# Searching over the strain along [110] under uniaxial stress for a wanted density in HfN (rock salt)

At which strain along [110] under uniaxial stress does the density of HfN (rock salt) reach 13.94 g/cm³, within 0.01 g/cm³? Calculations with PBEsol in the unnamed plane-wave code should answer this. Only a fixed set of settings can be run here: -0.8, 0, +0.8 and +1.6 %.

At 0 %, the result is 14.02 g/cm³. So far the result is too high. We know that stretching a crystal usually lowers its density. That points to +0.8 %, which gives 13.97 g/cm³. Going by a straight line through the last two results, the target should be near +1.28 %. At +1.6 %, the nearest setting, we get 13.92 g/cm³. This search comes up empty. The results for +0.8 % and +1.6 %, which are next to each other, bracket 13.94 g/cm³, but neither is within the tolerance. +1.6 % gets closest, at 13.92 g/cm³. A straight line between them crosses the target at roughly +1.28 %.